## Tuning of the Fermi velocity of MnW (Cmmm) by shear strain between [100] and [001]

The shear strain between [100] and [001] at which the Fermi velocity of MnW (Cmmm) reaches 4.542 ×10⁵ m/s within 0.004 ×10⁵ m/s is sought. It is determined by PBE calculations with the unnamed code. Calculations can be carried out only at 0, +1.12, +2.25 and +3.38 %.

The calculation at 0 % yields 4.562 ×10⁵ m/s. The opening run at the outermost setting gave too high a value. The search was accordingly continued on the only side left, with +2.25 %, for which 4.511 ×10⁵ m/s was obtained. A straight line through the last two runs reaches the target at about +0.9 %. The nearest available setting is +1.12 %, which gives 4.542 ×10⁵ m/s. This result lies within the tolerance of the target value, so no further runs were made.